I want to find, among 9 crystals that contain zinc, one with an effective electron mass of 0.32 mₑ, within 0.01 mₑ. I compute the candidates one after another with mBJ in VASP 6.6.1. For the structures, I used those obtained earlier by relaxation with PBE.

For each candidate the minimum direct gap is available from earlier calculations and is listed here.

```json
[
  {"candidate": "Mg2ZnO3", "structure": "P-3m1", "minimum direct gap (eV)": 4.9},
  {"candidate": "RbZn2BO3F2", "structure": "R32", "minimum direct gap (eV)": 6.8},
  {"candidate": "MgZnSe2", "structure": "P3m1", "minimum direct gap (eV)": 3.0},
  {"candidate": "Mg2ZnCdO4", "structure": "P4/mmm", "minimum direct gap (eV)": 4.2},
  {"candidate": "Mg2Zn4Se5S", "structure": "P3m1", "minimum direct gap (eV)": 2.9},
  {"candidate": "Zn2SiGeN4", "structure": "Pc", "minimum direct gap (eV)": 3.5},
  {"candidate": "Mg2ZnCdS4", "structure": "I-42m", "minimum direct gap (eV)": 3.7},
  {"candidate": "LiZnP", "structure": "half-Heusler", "minimum direct gap (eV)": 2.6},
  {"candidate": "Mg3Zn4CdTe8", "structure": "Pm", "minimum direct gap (eV)": 2.3}
]
```

Earlier results for crystals that contain zinc show that those with a larger minimum direct gap mostly have a larger effective electron mass. I use this to guide the choice of the next candidate.

Run 1: Mg2ZnO3, with an effective electron mass of 0.40 mₑ.

Too high. The next candidate has a smaller minimum direct gap: Mg2ZnCdO4 (4.2 eV). The result is 0.32 mₑ.

This is the crystal sought. The search is complete.